The search seeks, among 16 crystals that contain niobium, one with a density of 11.30 g/cm³ to within 0.20 g/cm³, calculating each candidate in turn with LDA in SIESTA 5.4.2.

Known values of mean atomic mass for the candidates are as follows.

```
candidate    structure  mean atomic mass (u)
NbWO4             Cmmm                    57
K2TaNbO6        P4/mmm                    45
NbSbP2Br2        P-6m2                    73
TaNbC2            C2/m                    74
NbWN2Cl2            Cm                    63
Ta3NbO10            Cm                    57
Nb2Al3CuRu4       Amm2                    73
Nb4AsP3             C2                    67
Ta3NbSiC3         Immm                    87
NbW2MoSi8         P2/m                    65
NbVO4            I-4m2                    35
NbBiI             P3m1                   143
Ta5NbW6             Cm                   175
Sr2ZrNbO6         I4/m                    46
NbPt2Te2Se4       C2/m                   117
TaNb3C4          Pm-3m                    63
```

Earlier results for crystals that contain niobium show that those with a higher mean atomic mass mostly have a higher density, which guides the choice of candidates. Calculation begins with TaNb3C4, whose density is 9.72 g/cm³. Since the value is too low, Ta3NbSiC3 follows, with its higher mean atomic mass of 87 u. The result is 11.99 g/cm³. From the last two results, a linear estimate gives a mean atomic mass of about 80 u. The closest candidate left is TaNbC2 (74 u), which gives 11.39 g/cm³. This crystal meets the criterion, and the search concludes after three runs.